Goal: among 9 crystals of space group Cmcm, one with a mean nearest-neighbour distance of 2.0337 Å, within 0.0500 Å. I run PBE in VASP on the candidates one after the other.

For each candidate I already have the mean atomic mass:

```
candidate  mean atomic mass (u)
BaPb                      172.3
BaSn                      128.0
CsCu2I3                   106.8
BaGe                      105.0
BaCaZnN2                   54.2
LaGe                      105.8
Cs2LiCl3                   63.2
VPO4                       24.3
SrRuO3                     47.3
```

For crystals of space group Cmcm, earlier results suggest that when the mean atomic mass is higher, the mean nearest-neighbour distance is mostly larger as well. That guides my next pick. I started with BaSn and got 3.3396 Å. The result is above the target, so I picked VPO4, with a lower mean atomic mass of 24.3 u. Result: 1.6144 Å. By a straight line through the last two points, the target lies at a mean atomic mass of about 49.5 u. Of the candidates left, SrRuO3 is closest with 47.3 u. It gives 2.1155 Å. The search turns up nothing further. What I have so far, together with the rule behind the search, places the wanted mean atomic mass between 24.3 u and 47.3 u. I have no untried candidate in that range. My closest result remains 2.1155 Å, for SrRuO3.